Objective: an elastic constant C11 of 57 GPa ± 6 GPa among 12 crystals of space group R-3. Method: PBE in SIESTA 5.4.2, one candidate per run. The mean nearest-neighbour distance of each candidate is known from earlier calculations and is listed below.

| candidate | mean nearest-neighbour distance (Å) |
|---|---|
| Li2MgC2O6 | 1.5047 |
| LiBiO3 | 2.1544 |
| Ir3RuO8 | 2.0071 |
| Sc2SnPbO6 | 2.1135 |
| Na2MoSnO6 | 2.0359 |
| Ti2SnPbO6 | 2.0128 |
| SnPbBi2O6 | 2.2274 |
| KSbO3 | 2.1751 |
| Li2TaAsO6 | 1.9101 |
| TaCd2BiO6 | 2.0941 |
| CdPtCl6 | 2.4016 |
| Li2TaSbO6 | 1.9830 |

Among crystals of space group R-3, a larger mean nearest-neighbour distance has mostly gone with a lower elastic constant C11 in earlier results, and the search uses this to choose the next candidate.

1. The search begins with Li2MgC2O6, for which the result is 166 GPa.
2. Above target. The next candidate, Li2TaAsO6, has a larger mean nearest-neighbour distance of 1.9101 Å and returns 292 GPa.
3. The result for Li2TaAsO6 moved away from the target, against the rule of thumb. Mean nearest-neighbour distance is therefore not the only factor. The search continues. Since the result is above target, CdPtCl6 is chosen for its larger mean nearest-neighbour distance of 2.4016 Å. It gives 53 GPa.

The value agrees with 57 GPa within tolerance, which identifies this crystal as the one being searched for.